The aim is to find, among 10 crystals of space group P4/mmm, a crystal whose shear modulus is 117 GPa to within 3 GPa. The shear modulus was computed with PBEsol in CP2K, one candidate at a time.

Earlier calculations give the volume per atom of every candidate. These values are collected in the table below.

| candidate | volume per atom (Å³) |
|---|---|
| BaTaNO2 | 13.676 |
| ScInN2 | 12.051 |
| YInN2 | 13.740 |
| TiCo2Ir | 12.117 |
| TaVC2 | 9.959 |
| ScAlAs2 | 19.663 |
| BaTaPO2 | 16.998 |
| BaTaAsO2 | 17.851 |
| Al2NiRu | 12.662 |
| MnPt | 14.648 |

For crystals of space group P4/mmm, earlier results indicate that the shear modulus is mostly lower where the volume per atom is larger. The choice of candidates follows this trend.

For the first candidate, TaVC2, the calculation yields a shear modulus of 235 GPa. Since the result is too high, we moved to a larger volume per atom and calculated BaTaPO2 (16.998 Å³), obtaining 84 GPa. From the last two results, a straight line suggests a volume per atom of about 15.460 Å³. The nearest candidate still available is MnPt, with 14.648 Å³, and its result is 78 GPa. For MnPt, the value moved away from the target instead of toward it. Clearly the volume per atom is not the only factor, but the search goes on. Since the result is too low, we moved to a smaller volume per atom and calculated Al2NiRu (12.662 Å³), obtaining 108 GPa. The linear estimate based on the last two results is a volume per atom of about 12.066 Å³. We therefore calculated ScInN2, whose volume per atom of 12.051 Å³ is the closest among those left, and obtained 119 GPa. With this result, the crystal is identified after five runs.